Finding the biaxial strain in the (001) plane that gives Zn3HgS4 (P-4m2) a chosen volume per atom

The biaxial strain in the (001) plane is varied until the volume per atom of Zn3HgS4 (P-4m2), calculated with r2SCAN in the unnamed plane-wave code, lies within 0.040 Å³ of 20.610 Å³. Calculations are available only at -2.4, -1.2, 0, +1.2 and +2.4 %.

The search starts at 0 %, which gives 21.033 Å³. So far the result is too high, and stretching a crystal usually gives it more volume. The search therefore continues with -1.2 %, giving 20.837 Å³.

A straight line through the last two runs reaches the target at about -2.6 %. The nearest available setting, -2.4 %, gives 20.625 Å³. That lies close enough to the target of 20.610 Å³, and the search stops here.